This section describes a search for the strain along [110] under uniaxial stress that brings the volume per atom of GaBAs2 (P-4m2) to 17.670 Å³, within a tolerance of 0.010 Å³. All runs used PBEsol in Quantum ESPRESSO 7.5. Runs could be performed only at -3.6, -2.4, -1.2 and 0 %.

At 0 %, the first calculation yields 17.831 Å³. Our value is too high. We know that stretching a crystal usually gives it more volume, so the next setting to try is -1.2 %, and it yields 17.764 Å³. The linear estimate based on the last two runs is about -2.9 %. At -2.4 %, the nearest setting available, the result is 17.674 Å³. With this, the target of 17.670 Å³ is met within the tolerance, and the search is finished after three runs.